My question here is simple: what share of Sb replaced by P brings the lattice parameter a of Al5In2Sb6As (Cm) to 19.0029 Å, give or take 0.0900 Å? To find out, I ran PBEsol calculations in the unnamed plane-wave code. I could only run the calculations at 0, 33.3, 50, 83.3 and 100 %, so the answer has to come from those settings.

I began with 50 %, which gives 18.1219 Å. The value is below the target. With only one point I cannot yet tell the direction, so my second run is at 100 %, giving 17.2745 Å. That step went the wrong way, so I tried 0 %, on the other side. It gives 19.0285 Å. That is close enough to the target of 19.0029 Å, so the search ends after three runs. Between the runs, an interpolation puts the exact value of 19.0029 Å at roughly 1.4 %.